The target is a maximum zone-centre phonon frequency without LO shift of 384.2 cm⁻¹ for TiS2 (P-3m1), with a tolerance of 1.0 cm⁻¹, and the setting to be varied is the biaxial strain in the (0001) plane. The calculations are done with LDA in CP2K 2026.2. It should be kept in mind that the runs are restricted to the settings 0, +1, +2 and +3 %.

As a starting point, a run at 0 % yields 393.1 cm⁻¹. With the first run at an extreme setting and its value too high, all remaining choices lay on one side. Of these, +1 % was taken next. Its result was 384.6 cm⁻¹. This result lies close enough to the target, so no further runs are needed.